**Worked exercise: searching crystals that contain thallium for a given shear modulus**

Which of 11 crystals that contain thallium has a shear modulus of 26 GPa, within 1 GPa? The shear modulus is calculated with PET-OMat-S+D3(BJ) in UPET 0.3.1, one candidate at a time. From earlier calculations we already know the formation energy of every candidate. These values are collected in the following table.

| candidate | structure | formation energy (eV/atom) |
|---|---|---|
| TlAgHg2Te4 | I-42m | -0.0612 |
| LiTlC | half-Heusler | 0.7224 |
| CsTlICl | P4mm | -1.5176 |
| Ga3TlGe4Te4 | Cm | -0.1494 |
| Al3Tl3SbAs2P3 | P31m | -0.0521 |
| Al3Tl3Sb2AsP3 | P31m | -0.0114 |
| GaTlSeS | P-6m2 | -0.3529 |
| LuTlPI | R3m | -1.0532 |
| GaTlS2 | P-6m2 | -0.4139 |
| GaTlTeSe | P-6m2 | -0.2372 |
| Ga2Tl2Se3S | P3m1 | -0.3273 |

Earlier calculations on crystals that contain thallium show that the shear modulus mostly increases with the formation energy. This rule, which we apply only to crystals that contain thallium, guides the choice.

Starting with LiTlC, we find a shear modulus of 61 GPa. Since the value is too high, we look for a lower formation energy. GaTlS2, at -0.4139 eV/atom, gives 17 GPa. The linear estimate from the last two results is a formation energy of about -0.1815 eV/atom. We take Ga3TlGe4Te4, whose formation energy of -0.1494 eV/atom is nearest, and obtain 20 GPa. This is too low, so we turn to a crystal with a higher formation energy: Al3Tl3Sb2AsP3, with -0.0114 eV/atom. It gives 26 GPa. This crystal meets the requirement, and we stop here after four runs.